### Which share of Ga replaced by Al puts the band gap of Ga2O3 (C2/m) where we want it

The question is at which share of Ga replaced by Al the band gap of Ga2O3 (C2/m) reaches 4.82 eV, within 0.20 eV. I answered it with GLLB-SC calculations in GPAW. Before these calculations, the structures had been relaxed with a different method, PBE. You can't pick an arbitrary value here. Runs are possible only at 0, 25, 50, 75 and 100 %.

I started at 100 %, which gives 7.81 eV. Too high on the first try, and that try was already at one end of the range. So the remaining candidates all lie on one side, and the next run uses 75 %, giving 6.52 eV.

Drawing a straight line through the last two points puts the target near 42 %. The closest setting I can use is 50 %, and it gives 5.77 eV. A straight line through the last two runs reaches the target at about 18 %. The nearest available setting is 25 %, which gives 4.80 eV. The result is within the tolerance around the target, which ends the search after four runs.